Runs with HSE06@PBE in GPAW are used to find the biaxial strain in the (001) plane at which SnSiO4 (Cmmm) reaches a minimum direct gap of 4.588 eV. A deviation of up to 0.030 eV is accepted. Atomic positions and cells were relaxed beforehand with PBEsol. Calculations are available only at -3, -2, -1 and 0 %.

The search starts at 0 %. The result is 4.035 eV. The first run used an extreme setting. Its value was too low. Only settings on one side remain. The next run uses -1 %. It gives 4.216 eV. A linear estimate from the last two runs puts the target near -3.1 %. The closest setting that can be used is -3 %. The run there gives 4.587 eV. This is within the tolerance. The search ends here.